Search for the strain along [010] under uniaxial stress that brings the volume per atom of Ti3MoCN (Imm2) to 12.75 Å³, within 0.02 Å³, using PBEsol calculations in Quantum ESPRESSO 7.5. Only -3, -1.5, 0, +1.5 and +3 % can be run, and nothing else is available.

At 0 % the result is 12.52 Å³. +1.5 % next, because the value is too low and stretching a crystal usually gives it more volume. Result: 12.64 Å³.

A straight line through the last two runs reaches the target at about +2.9 %. Nearest available setting is +3 %, which gives 12.75 Å³. That meets the target of 12.75 Å³ within tolerance. No further runs needed.